## Screening point defects in crystals that contain selenium for a prescribed change in volume per atom

The question to be answered is which of 14 point defects in crystals that contain selenium has a change in volume per atom of -1.049 %, within 0.100 %. The change in volume per atom is calculated for one candidate at a time with PBE+D3(BJ) in GPAW. The following values of the distance to the site's neighbours are available from earlier calculations.

| candidate | crystal structure | defect | mean distance to neighbours (Å) |
|---|---|---|---|
| Mo2SeS3 | Cm | 12.5% Ta | 2.470 |
| WSe2 | P6_3/mmc | 12.5% Ta, +0.8% biaxial strain in the (0001) plane | 2.564 |
| Ga2TeSe | P3m1 | 25% As | 2.461 |
| HfSe2 | CdI2 type | Cl-doped, cell of 27 atoms | 2.687 |
| GeSn4Se5S5 | P3m1 | 20% Cl | 2.833 |
| GaIn3TeSe3 | P3m1 | 16.7% Si | 2.501 |
| WSeS | P6_3mc | Br-doped, cell of 24 atoms | 2.633 |
| Hf2TiSe3S3 | P3m1 | Bi-doped, cell of 36 atoms | 2.880 |
| GaTlTeSe | P-6m2 | Ge-doped, cell of 32 atoms | 2.659 |
| WMoSe2S2 | P-6m2 | As-doped, cell of 24 atoms | 2.542 |
| WTeSe | P6_3mc | Cl-doped, cell of 24 atoms | 2.505 |
| V2SeS3 | P3m1 | Br-doped, cell of 24 atoms | 2.551 |
| W4Te3Se5 | P3m1 | 20% I | 2.847 |
| WMoSe4 | P-6m2 | P-doped, cell of 24 atoms | 2.413 |

Earlier results for point defects in crystals that contain selenium show that those with a larger distance to the site's neighbours mostly have a larger change in volume per atom. This is used to guide the choice of the next candidate.

1. The first candidate chosen is P-doped WMoSe4. Its change in volume per atom is calculated as -1.407 %.
2. A value below the target calls for a crystal with a larger distance to the site's neighbours. The choice falls on Ga2TeSe with 25% As (2.461 Å), which yields -1.085 %.

The search is concluded here, as this crystal gives the required value.